To find out which biaxial strain in the (001) plane brought the minimum direct gap of GeN2 (Pa-3) to 2.74 eV (within 0.01 eV), I did a series of calculations in the unnamed code with PBEsol. The set of settings open to calculation was 0, +0.5, +1 and +1.5 %, and nothing else.

At 0 %, the first result was 2.84 eV.

The result from the first run, made at an end setting, was too high. Because no setting existed past that end, the search could only continue in one direction, and +0.5 % gave 2.74 eV. That was within the tolerance of the target, so the search stopped there.